Tuning the change in volume per atom of TiNi2Sn (Heusler) by pressure

At what pressure does TiNi2Sn (Heusler) have a change in volume per atom of −3.804 %, within 0.100 %? Calculations with LDA in GPAW answer this. Runs exist for 2, 4, 6 and 8 GPa only.

The first run, at 2 GPa, gives −1.011 %.

Too high a value at the very first setting, which lies at one end of the range, leaves settings on one side only. Of these, 4 GPa is tried next and gives −1.978 %.

The last two runs, joined by a straight line, point to roughly 7.8 GPa. 8 GPa is the closest setting available and yields −3.768 %.

The search is complete after three runs, since the result lies within the tolerance.